Finding the isotropic strain that gives Ag (fcc) a target volume per atom

For Ag (fcc), which isotropic strain brings the volume per atom to 16.86 Å³, within 0.05 Å³? Each trial is an r2SCAN calculation in the unnamed code. The available settings are -3, -2.5, -2, -1.5, -1, -0.5 and 0 %. There are no runs at any other setting.

Starting point: 0 %, which gives 17.28 Å³.

Current value: too high. The physics says that a stretched lattice has more volume per atom, so the next setting is -1.5 %, and it yields 16.52 Å³.

A straight line through the last two runs reaches the target at about -0.83 %. The nearest available setting is -1 %, which gives 16.77 Å³.

Between -1 % and 0 % the result crosses the target. So -0.5 % next, giving 17.03 Å³.

The search ends without a match. The target of 16.86 Å³ falls between the results for -1 % and -0.5 %, which are neighbours, but both miss the tolerance. -1 % comes closest with 16.77 Å³. Interpolating linearly gives about -0.83 % for the target.